Among 10 crystals of three elements, we look for one whose mean nearest-neighbour distance equals 1.7737 Å, within 0.0400 Å, calculating one candidate after another with PET-OMat-S+D3(BJ) in UPET 0.3.1. The table below lists the known mean atomic mass for every candidate.

| candidate | structure | mean atomic mass (u) |
|---|---|---|
| GaInO3 | C2/m | 47 |
| Al4GaP5 | R3m | 33 |
| Sb4Te3Se3 | P2/m | 111 |
| Zn2HgTe3 | P3m1 | 119 |
| Cs2TiF6 | P-3m1 | 48 |
| KBaI3 | Pnma | 111 |
| CaMg2As2 | P-3m1 | 48 |
| Al6GaSb7 | I-4m2 | 77 |
| Mg2SiO4 | P-3m1 | 20 |
| WMoSe4 | P-6m2 | 99 |

The choice follows a trend in earlier results for crystals of three elements: where the mean atomic mass is higher, the mean nearest-neighbour distance is mostly larger as well.

First, we calculate KBaI3 and obtain 3.4242 Å.

Since the value is too high, the next choice is Mg2SiO4, with a lower mean atomic mass of 20 u. The calculation returns 1.7759 Å.

This meets the target of 1.7737 Å, and the search stops after two runs.